The volume per atom of Na3SbSeS3 (R3m) should come to 23.503 Å³, within 0.030 Å³. Calculations in VASP with r2SCAN show at which biaxial strain in the (0001) plane this happens. Runs are possible only at -2.25, -1.5, -0.75 and 0 %.

At 0 %, the first result is 23.857 Å³.

With the value too high, the search turns to -1.5 %, because stretching a crystal usually gives it more volume. The run gives 23.489 Å³.

That is within the tolerance. The search ends after two runs.

By interpolation between the runs, exactly 23.503 Å³ would lie near -1.443 %.